## Crystals that contain gallium: selection by Young's modulus

The aim is to find, among 11 crystals that contain gallium, one with a Young's modulus of 173.5 GPa to within 9.0 GPa. Candidates are calculated one after another using PET-OMat-S in UPET. Values of the mean nearest-neighbour distance, taken from earlier calculations, are shown for every candidate in the table.

\begin{tabular}{lr}
\hline
candidate & mean nearest-neighbour distance (Å) \\
\hline
Al4GaIr5 (P4/mmm) & 2.613 \\
Be2GaCo4Ge (R-3m) & 2.363 \\
GaSn2Pb2 (P2/c) & 2.991 \\
AlGa4Co5 (P4/mmm) & 2.489 \\
Ga2BSb2As (Imm2) & 2.360 \\
Sc2GaN3 (I4/mmm) & 2.165 \\
GaIn3 (Cmmm) & 3.189 \\
AlGa6P4N3 (R3m) & 2.122 \\
VGaCo2 (Pm-3m) & 2.485 \\
Ga5InSb3P3 (Pm) & 2.480 \\
Ga3In3SbAs4P (Pm) & 2.543 \\
\hline
\end{tabular}

Among crystals that contain gallium, a larger mean nearest-neighbour distance has mostly gone with a lower Young's modulus in earlier results. The choice of candidate follows this.

The search starts with Ga3In3SbAs4P, whose Young's modulus is found to be 73.0 GPa. A smaller mean nearest-neighbour distance is needed after this low result, and Sc2GaN3, at 2.165 Å, is calculated next, giving 316.9 GPa. A linear estimate puts the target at a mean nearest-neighbour distance of about 2.387 Å. Of the remaining crystals, Be2GaCo4Ge is nearest, at 2.363 Å, and it yields 254.6 GPa. The value is above the target. Moving to a larger mean nearest-neighbour distance, the search turns to AlGa4Co5 (2.489 Å), which gives 175.7 GPa. That crystal meets the target of 173.5 GPa, and the search stops here.